Finding the pressure that gives Si7Sn9 (P3m1) a chosen density

Let me now determine at which pressure the density of Si7Sn9 (P3m1) equals 5.020 g/cm³ to within 0.020 g/cm³. I calculate it with MACE-MPA-0, running MACE 0.3.16. My calculations are limited to the following settings: 0, 2, 4 and 6 GPa.

To start, I take 0 GPa and get 4.624 g/cm³.
So far the result is too low, and I know that pressure raises the density. That points me to 2 GPa. It gives 4.774 g/cm³.
If the value changed linearly, the target would be reached at about 5.3 GPa. The closest available setting is 6 GPa. It gives 5.032 g/cm³.
That meets the target 5.020 g/cm³ within the tolerance, and I stop.